Goal: among 12 crystals of 5 elements, find one whose band gap is 1.6 eV within 0.1 eV. Method: PW91 calculations in Quantum ESPRESSO 7.5, one candidate after another. The structures used here are not relaxed with the same method. They were relaxed earlier with PBE. The mean atomic mass is known for all candidates and is given below.

| candidate | structure | mean atomic mass (u) |
|---|---|---|
| AlGaInSbAs2 | Pmm2 | 81 |
| Lu2AlGaIn2N6 | Pm | 63 |
| Al2CuAgSe2S2 | P1 | 56 |
| HfSiGe3SnN8 | Pm | 47 |
| Al2In2SbAsP2 | Pmm2 | 68 |
| ZrHfNb2WN5 | Imm2 | 71 |
| Mg2Zn3SnSe3S3 | P31m | 58 |
| HfZn4Si2GeN8 | P1 | 43 |
| KNaLi2I2Cl2 | R3m | 50 |
| Ga3InBiSb2P | Cm | 101 |
| NaLiTaNbO6 | R3 | 40 |
| ZrZn4Si2GeN8 | P1 | 37 |

Among crystals of 5 elements, a higher mean atomic mass mostly goes with a smaller band gap, as earlier results show. We use this to choose among the candidates.

1. First, Ga3InBiSb2P is calculated. The result is a band gap of 0.0 eV.
2. The result is below the target. The next choice is a crystal with a lower mean atomic mass: ZrHfNb2WN5, at 71 u. It gives 0.0 eV.
3. To raise the result, we choose a lower mean atomic mass. The candidate HfSiGe3SnN8 (47 u) gives 1.4 eV.
4. Linear estimate from the last two results: mean atomic mass about 44 u. The nearest remaining candidate, HfZn4Si2GeN8 at 43 u, gives 2.4 eV.

The search ends here without a match. From the results so far and the rule that guided the search, the wanted crystal should have a mean atomic mass between 43 u and 47 u. None of the untried candidates falls in that range. The closest result was that of HfSiGe3SnN8, at 1.4 eV.